In this exercise, the refractive index of 12 crystals of two elements is calculated one at a time with PBE+D3(BJ) in VASP until one comes within 0.05 of 2.23. Before starting, look at the band gap of the candidates, which earlier calculations provide:

```
candidate  structure  band gap (eV)
SbI3           P-31m            1.7
CaCl2           R-3m            5.2
CsCl       rock salt            5.0
GaN         wurtzite            1.9
MoS2        P6_3/mmc            0.8
SnS2       CdI2 type            1.2
ZrCl4           P2/c            3.6
NaI         I4_1/amd            2.6
BiBr3          P-31m            2.6
SnO2       CdI2 type            1.8
MgCl2       fluorite            3.4
BaCl2          P-62m            4.6
```

Earlier results for crystals of two elements show that those with a larger band gap mostly have a lower refractive index, and this guides the choice.

1. We start with CaCl2. Its refractive index comes out as 1.68.
2. That is too low, so the next candidate should have a smaller band gap: ZrCl4, with 3.6 eV. It gives 1.84.
3. Since the result is too low, we pick a crystal with a smaller band gap, namely BiBr3 (2.6 eV), and get 2.22.

That is within the tolerance, so this crystal is the answer, found after three runs.